The aim is to find, among 15 crystals that contain nitrogen, one with a shear modulus of 59 GPa, within 5 GPa. Candidates are calculated one by one with PET-OMAD-S in UPET. The formation energy of every candidate is known from earlier calculations:

<table>
<tr><th>candidate</th><th>formation energy (eV/atom)</th></tr>
<tr><td>HfIn3N4 (Pm-3m)</td><td>−0.276</td></tr>
<tr><td>Sc2InN3 (I4/mmm)</td><td>−1.304</td></tr>
<tr><td>ZrHfTi2Nb2N6 (P3m1)</td><td>−1.686</td></tr>
<tr><td>NbAuN2 (R-3m)</td><td>−0.453</td></tr>
<tr><td>MgSnN2 (R3m)</td><td>−0.339</td></tr>
<tr><td>CuRh2N2Cl2 (R3m)</td><td>0.097</td></tr>
<tr><td>TaNbCN (P4/mmm)</td><td>−0.898</td></tr>
<tr><td>Ti2MoN3 (I4/mmm)</td><td>−1.393</td></tr>
<tr><td>Zr2SiGe3N8 (Cm)</td><td>−0.627</td></tr>
<tr><td>TaMo3N4 (P2/m)</td><td>−0.760</td></tr>
<tr><td>TaNb5C2N4 (C2/m)</td><td>−1.032</td></tr>
<tr><td>ZrHf2CN2 (C2/m)</td><td>−1.697</td></tr>
<tr><td>ZrTi3N4 (Pm-3m)</td><td>−1.903</td></tr>
<tr><td>Y2AlInN4 (P3m1)</td><td>−1.046</td></tr>
<tr><td>Hf4TiN5 (C2/m)</td><td>−1.930</td></tr>
</table>

Earlier results for crystals that contain nitrogen show that a higher formation energy mostly goes with a lower shear modulus. This guides the choice.

Candidate one is ZrHf2CN2, at 158 GPa.

Since the result lies above the target, NbAuN2 comes next, with a higher formation energy of −0.453 eV/atom. Its value is 56 GPa.

This crystal is the one sought, and the search ends.